**Candidates for a given formation energy among crystals of space group Fmm2 that contain phosphorus**

Among 12 crystals of space group Fmm2 that contain phosphorus, a crystal with a formation energy of -0.2666 eV/atom, within 0.0200 eV/atom, is sought. Candidates are calculated one after the other with PET-MAD-S 1.6 in UPET.

The volume per atom of each candidate, as known from earlier calculations, is listed in the following table.

| candidate | volume per atom (Å³) |
|---|---|
| Al2Ga2AsP3 | 20.981 |
| Al2Ga2As3P | 22.237 |
| K2Na2Pb2P3N | 28.613 |
| GaIn3Sb2P2 | 28.522 |
| Ga2In2SbP3 | 24.862 |
| K2Na2Pb2PN3 | 23.129 |
| AlIn3Sb2P2 | 28.590 |
| Sc3AlGa4P8 | 22.448 |
| Ga2In2Sb3P | 29.363 |
| Ga3InSb2P2 | 25.673 |
| Al3InSb2P2 | 25.913 |
| ScAl3Ga4P8 | 21.124 |

In choosing candidates, use is made of earlier results for crystals of space group Fmm2 that contain phosphorus, in which a higher formation energy was mostly found where the volume per atom was larger.

A first calculation was made for Al2Ga2AsP3, giving -0.5985 eV/atom. Since the result was too low, Ga3InSb2P2 was chosen next for its larger volume per atom of 25.673 Å³. A value of -0.2769 eV/atom was obtained. Since this crystal meets the target, it is taken as the result of the search, which required two runs.